The aim is to find the share of O replaced by N at which the gap between filled and empty levels of HfO2 (rutile) reaches 0.55 eV, within 0.10 eV. This is determined by calculations with PBE in VASP. The crystal structures used in these calculations had previously been relaxed with PBEsol. The set of admissible settings is restricted to 0, 6.25, 12.5 and 25 %.

The search begins at 6.25 %, where the result is 0.79 eV. The result lies above the target. To establish which way the value moves, a further run is made at 12.5 %. It yields 0.11 eV. The workflow reports no setting within the tolerance. The target of 0.55 eV falls between the results for the adjacent settings 6.25 % and 12.5 %. The smaller deviation occurs at 6.25 %, which gives 0.79 eV, and a straight-line interpolation between the two results reaches the target at about 8.5 %.